Our task is to locate the pressure that brings the band gap of RbCl (rock salt) to 5.06 eV, within 0.02 eV, by means of PBE+D3(BJ) calculations in CP2K 2026.2. Only the settings 0, 0.5, 1 and 2 GPa may be used for runs. Intermediate values are not accessible.

At 0 GPa, the initial run gives 4.89 eV. The first run was placed at one end of the range of settings, and its result came out too low. Only settings on one side are left to try, so the search moves to 0.5 GPa, which gives 4.98 eV.

A straight line through the last two runs reaches the target at about 0.94 GPa. The nearest available setting is 1 GPa, which gives 5.06 eV. This lies within the tolerance of the target, and the search ends here after three runs.